To find a crystal with a substitution energy of −1.48 eV, within 0.20 eV, among 15 sulfur-doped crystals, the candidates are calculated successively with SevenNet-l3i5 in SevenNet 0.13.0. Earlier calculations provide the change in volume per atom for every candidate, as given in the following table.

```
candidate   crystal structure                                                               defect  change in volume (%)
ThBaTe4                  C2/m                                            S-doped, cell of 36 atoms                  −1.0
AlGa2In3N6                 Cm                                            S-doped, cell of 36 atoms                   3.0
Al2SbAs                 P-4m2                                            S-doped, cell of 32 atoms                  −0.8
YAlAsP                   Pmm2                                            S-doped, cell of 32 atoms                  −0.5
Ca2NCl                  P-3m1                                            S-doped, cell of 36 atoms                   2.6
Zr3HfCN3                  R3m                                            S-doped, cell of 32 atoms                   2.5
Si3Ge3N8                  P-6                                            S-doped, cell of 28 atoms                   4.6
Si3N4                  P6_3/m                                            S-doped, cell of 28 atoms                   4.0
Zr3Hf2NbN6               P2/m                                            S-doped, cell of 24 atoms                   3.4
Li2Zn2AsP                 R3m  S-doped, +1.2% biaxial strain in the (0001) plane, cell of 24 atoms                   0.4
Zr2CN                    Pmmm     S-doped, +3% biaxial strain in the (100) plane, cell of 32 atoms                   1.1
ZrTiSeC                   R3m                                            S-doped, cell of 28 atoms                  −1.0
HfTi2N3                  P2/m                                            S-doped, cell of 24 atoms                   3.9
Ca3SiO5                   R3m                                            S-doped, cell of 27 atoms                   4.8
La5Sn3O                I4/mcm                                            S-doped, cell of 36 atoms                   1.4
```

For sulfur-doped crystals, earlier results suggest that a larger change in volume per atom usually accompanies a higher substitution energy, and the candidates are chosen with this in mind.

For S-doped Zr3Hf2NbN6, the first candidate, the calculation yields 1.65 eV.

The result lies above the target. A candidate with a smaller change in volume per atom is therefore selected, namely S-doped YAlAsP, at −0.5 %, and its calculation yields −1.38 eV.

This crystal is therefore the one sought, and the search ends.